### Screening crystals of space group P-6m2 for a target mean nearest-neighbour distance

Which of 12 crystals of space group P-6m2 has a mean nearest-neighbour distance within 0.020 Å of 2.657 Å? Candidates are calculated one by one with rev-vdW-DF2 in Quantum ESPRESSO. The mean atomic mass is already known for every candidate and is listed below.

| candidate | mean atomic mass (u) |
|---|---|
| NbTeSe | 99.8 |
| GePbC2 | 76.0 |
| PTeF | 59.2 |
| WAsBr | 112.9 |
| W2MoSnS8 | 69.9 |
| AlSe | 53.0 |
| NbReTe2S2 | 99.7 |
| ZrMoS4 | 52.6 |
| TiMoS4 | 45.3 |
| W2SeS3 | 90.5 |
| GaB3PN3 | 21.9 |
| Al2TeSe | 65.1 |

Among crystals of space group P-6m2, a higher mean atomic mass has mostly gone with a larger mean nearest-neighbour distance in earlier results. The choice of candidates follows this trend.

For the first candidate, Al2TeSe, the mean nearest-neighbour distance comes out as 2.565 Å.

Below target. Next is GePbC2, chosen for its higher mean atomic mass (76.0 u), with the result 2.042 Å.

Contrary to the expected trend, GePbC2 moved the value away from the target. The mean atomic mass is therefore not the only factor, and the search goes on. To bring the value up, WAsBr is calculated next, with a higher mean atomic mass of 112.9 u. It yields 2.640 Å.

This crystal is the one that was looked for, and the search ends here.